# Screening crystals of space group I-42m by formation energy

Which of 16 crystals of space group I-42m has a formation energy of -0.8964 eV/atom, within 0.0500 eV/atom? I calculated the formation energy for one candidate at a time, using PBEsol in VASP 6.6.1. Earlier calculations already give the volume per atom of every candidate. They are listed below.

| candidate | volume per atom (Å³) |
|---|---|
| CdAg2SnSe4 | 27.2 |
| Ca2AlAgTe4 | 36.1 |
| ZnAu2SnS4 | 22.1 |
| AlGaIn2Sb4 | 31.7 |
| ScGaCu2S4 | 19.3 |
| Ga4Sb2AsP | 24.8 |
| CaAg2GeO4 | 15.0 |
| ZnIn2Se4 | 26.6 |
| Zr2HfGeO8 | 10.8 |
| Mg2InAgSe4 | 26.7 |
| Cu3BiS4 | 19.7 |
| Zn3CdO4 | 12.8 |
| HfTa3Se8 | 21.4 |
| Al4Bi2SbP | 27.9 |
| MgZn3S4 | 20.0 |
| Al4Ga4Sb6PN | 25.0 |

The choice of candidates rests on earlier results for crystals of space group I-42m: those with a larger volume per atom mostly have a higher formation energy.

First candidate: Al4Ga4Sb6PN, giving -0.0351 eV/atom.

The result is above the target, so I took ScGaCu2S4, with a smaller volume per atom of 19.3 Å³. It gives -0.8875 eV/atom.

This crystal is the one being sought, so the search ends after two runs.